We want the mean nearest-neighbour distance of AgGaS2 (I-42d) to be 2.294 Å, give or take 0.002 Å. The setting we change is the thickness of a film with (110) faces. Each run is a PET-OMat-S+D3(BJ) calculation in UPET. Keep the available settings in mind. They are 4.1, 6.1, 8.2 and 10.2 Å, and nothing in between.

The first run, at 4.1 Å, gives 2.284 Å. Since the first setting was at the end of the list and gave a value that is too low, the remaining settings all lie on one side. We take 6.1 Å. The result is 2.294 Å. The search ends here, after two runs, since this result meets the target within the tolerance.